At which biaxial strain in the (0001) plane does the mean nearest-neighbour distance of AlGaIn2O6 (R3) come to 1.965 Å? The tolerance is 0.002 Å. Runs are done with PET-OMat-S in UPET. The available settings are -2, -1, 0, +1 and +2 %. No others can be run.

The search starts at 0 %, which gives 1.975 Å. Current value: too high. Since stretching a crystal usually moves its atoms apart, the search moves toward -2 %. The run at -2 % gives 1.957 Å.

A straight line through the last two runs reaches the target at about -1.1 %. The nearest available setting is -1 %. It gives 1.966 Å. This is close enough. The search is complete after three runs.